To identify a crystal with a maximum zone-centre phonon frequency without LO shift of 610.1 cm⁻¹ (tolerance 20.0 cm⁻¹) among 11 crystals of space group Pm-3m, candidates were calculated sequentially with PBE in Quantum ESPRESSO. Values of volume per atom for each candidate, from earlier calculations, are listed below.

```json
[
  {"candidate": "Mg3PbF8", "volume per atom (Å³)": 12.4},
  {"candidate": "Ti3AlC", "volume per atom (Å³)": 14.6},
  {"candidate": "Na3SI", "volume per atom (Å³)": 30.3},
  {"candidate": "K8SeS3", "volume per atom (Å³)": 35.2},
  {"candidate": "Ca3PCl3", "volume per atom (Å³)": 26.6},
  {"candidate": "La3InSi", "volume per atom (Å³)": 37.0},
  {"candidate": "Mg4N", "volume per atom (Å³)": 17.2},
  {"candidate": "Mg4Se3S", "volume per atom (Å³)": 20.2},
  {"candidate": "Cd3SiO", "volume per atom (Å³)": 19.6},
  {"candidate": "SiPb3O", "volume per atom (Å³)": 24.9},
  {"candidate": "Mn3ZnN", "volume per atom (Å³)": 10.8}
]
```

Among crystals of space group Pm-3m, a larger volume per atom has mostly been found together with a lower maximum zone-centre phonon frequency without LO shift in earlier results. This trend is used to select candidates.

1. The first candidate is Mg4N. Its maximum zone-centre phonon frequency without LO shift comes out as 390.1 cm⁻¹.
2. The result falls short of the target. The next candidate has a smaller volume per atom: Mn3ZnN (10.8 Å³), which gives 619.0 cm⁻¹.

The result matches the target, which identifies this crystal as the one sought and ends the search.